## How to pick, from films with (001) faces, a crystal with a given surface energy

Suppose we need a crystal with a surface energy of 2.51 J/m², within 0.08 J/m², and we have 12 films with (001) faces to choose from. The surface energy is calculated with rigid-ion Morse in LAMMPS 22 Jul 2025, one candidate at a time.

Before we start, it helps to look at what earlier calculations tell us. The following table gives the mean nearest-neighbour distance for each candidate.

```
candidate     crystal structure    film  mean nearest-neighbour distance (Å)
Li2O(001)                  Pnma   5.8 Å                                1.935
Si3GeO8(001)               Immm   9.1 Å                                1.744
SrSnO3(001)                Pnma   8.7 Å                                2.098
MgZn2O3(001)               Immm   9.0 Å                                2.034
Al4SiO8(001)               C2/m  22.3 Å                                1.726
SiO2(001)                rutile   4.0 Å                                1.587
MgZr2O5(001)               Cmcm  15.6 Å                                2.022
MgSiO3(001)                Pnma   4.8 Å                                1.777
SrO(001)              rock salt  12.8 Å                                2.573
Ba2SnO4(001)             I4/mmm   6.7 Å                                2.296
GeO2(001)                rutile  10.2 Å                                1.808
SrZrO3(001)                Pnma  11.7 Å                                2.162
```

For films with (001) faces, earlier results suggest that a larger mean nearest-neighbour distance usually goes together with a lower surface energy. This gives us a useful hint about which candidate to try next.

For SrO(001), the first candidate, the result is 0.59 J/m². Since the result is too low, the next candidate should have a smaller mean nearest-neighbour distance. Li2O(001), at 1.935 Å, gives 0.83 J/m². This is too low, so we next try a crystal with a smaller mean nearest-neighbour distance: SiO2(001), whose mean nearest-neighbour distance is 1.587 Å. It gives 2.76 J/m². From a linear estimate based on the last two results, the target lies at a mean nearest-neighbour distance of about 1.632 Å. Among those left, Al4SiO8(001) is nearest (1.726 Å) and gives 2.61 J/m². A linear estimate from the last two results gives a mean nearest-neighbour distance of about 1.819 Å. The closest remaining candidate is GeO2(001), at 1.808 Å. The result is 2.58 J/m². With this result we have found the crystal we were after, and no further calculations are needed. In total, the search for 2.51 J/m² took five runs.